This work finds, by MACE-MPA-0 calculations with MACE, the share of Ge replaced by Si for which the lattice parameter c of Ge4Sn (C2/m) equals 9.95 Å to within 0.02 Å. We considered exclusively the values 0, 12.5, 50, 87.5 and 100 %.

Initially, at 100 %, the value is 9.88 Å. With the first run at an extreme setting falling short of the target, the search continues only toward the remaining side. At 50 %, the value is 10.03 Å. Next comes 87.5 %, the setting closest to the linear estimate of about 77 %. It gives 9.91 Å. No setting meets the tolerance. The target of 9.95 Å lies between the results for the neighbouring settings 50 % and 87.5 %, yet neither is close enough. The closest is 87.5 %, with 9.91 Å. A straight line between the two results reaches the target at about 75 %.